### Finding the number of layers that gives GaSe (P-6m2) a chosen electron affinity

The question is what number of layers brings the electron affinity of GaSe (P-6m2) to 3.768 eV, give or take 0.020 eV. It is settled by LDA calculations in CP2K 2026.2. The available settings are 1, 2, 3 and 4 layers, and no others.

The search begins at 2 layers, which gives 3.963 eV. That is too high, and one run does not show which way to go. A second run at 4 layers gives 4.083 eV. The last step went the wrong way. Next is 1 layer, on the other side, which gives 3.774 eV. This lies close enough to the target of 3.768 eV, and the search stops after three runs.